At which share of Sb replaced by Ge does the maximum gap near the Fermi level of Al3InSb4 (P-43m) come to 1.14 eV, within 0.01 eV? We answer this with r2SCAN calculations in VASP. Calculations are available only at 0, 6.25, 12.5 and 25 %.

At 0 %, the first calculation yields 1.19 eV.

The first run sat at the edge of the available settings and exceeded the target. The search therefore moved inward to 12.5 %, where the result was 1.07 eV.

A straight line through the last two runs reaches the target at about 5.2 %. The nearest available setting, 6.25 %, gives 1.14 eV.

With this, the search for 1.14 eV is complete after three runs.